The search covers 13 crystals of three elements. Band gap is calculated successively with LDA in CP2K until a value within 0.1 eV of 1.3 eV is found. All structures had been relaxed beforehand using HSE06. The candidates and their known mean atomic mass:

\begin{tabular}{lr}
\hline
candidate & mean atomic mass (u) \\
\hline
ZrZnN2 (P3m1) & 46.15 \\
Ga2In3P5 (I-4m2) & 63.88 \\
Y2SeO2 (I4/mmm) & 57.76 \\
MgNiO3 (R-3) & 26.20 \\
CdSiP2 (I-42d) & 50.61 \\
Cd5S4O (I-4m2) & 70.63 \\
BiFeO3 (R3c) & 62.56 \\
ScVO4 (I4\_1/a) & 26.65 \\
ScGaO3 (Pmn2\_1) & 32.54 \\
GaAgO2 (R-3m) & 52.40 \\
SnPb6Te7 (R-3m) & 161.08 \\
MgHgTe2 (I-42d) & 120.02 \\
Sc6AsN5 (P31m) & 34.56 \\
\hline
\end{tabular}

Trend used for selection, valid for crystals of three elements: a higher mean atomic mass usually goes with a smaller band gap, according to earlier results. Candidate 1: Cd5S4O, result 0.4 eV. This is too low, so a crystal with a lower mean atomic mass is next: ScVO4, with 26.65 u. It gives 2.4 eV. Linear estimate from the last two results: mean atomic mass ≈ 50.84 u. Nearest remaining candidate: CdSiP2 (50.61 u), result 1.3 eV. This crystal is the one that was looked for.